Task: find the share of Bi replaced by Sb at which the formation energy of CdSnBi2 (I-42d) reaches 0.0875 eV/atom, within 0.0050 eV/atom. Calculations with PBEsol in VASP 6.6.1. Runs are available only at 0, 25, 50, 75 and 100 %.

The first calculation, at 50 %, gives 0.0590 eV/atom. To see which way to go from a value that is too low, run at 100 %. It gives 0.0051 eV/atom.

A line through the last two results gives about 24 %. Nearest setting is 25 %, result 0.0854 eV/atom. That meets the tolerance. No further runs needed.